Here the target is a density of 4.837 g/cm³, within 0.300 g/cm³. There are 11 crystals of four elements to choose from. We work through them one at a time with PBEsol in VASP. We start from the mean atomic mass, which is known for all candidates:

```
candidate,structure,mean atomic mass (u)
Ga5SbAsP3,R3m,63.8
NbGaGeC,R3m,61.8
TiW2CN2,P-6m2,75.9
AlGaIn2O4,P312,48.8
ZrHf3Pb4O12,I4mm,82.4
AlFe2Co4Ge,P4/nmm,55.9
Pt3IrSi3Ge,Pm,116.8
Sr3CaBr2N2,Pm,61.3
Ca2ZrSnO6,Amm2,38.6
YGeSbS4,I-4m2,58.8
HfSnPb2O6,Amm2,80.8
```

Earlier work on crystals of four elements helps here. In those crystals, the density mostly rises as the mean atomic mass rises. So we pick candidates accordingly.

Start with HfSnPb2O6. The calculated density is 9.673 g/cm³. The result is above the target. We move to AlGaIn2O4, with a lower mean atomic mass of 48.8 u. Its result is 6.628 g/cm³. This is above the target. Next comes Ca2ZrSnO6, whose mean atomic mass is lower: 38.6 u. It gives 4.697 g/cm³. So this crystal is the one sought. We stop here.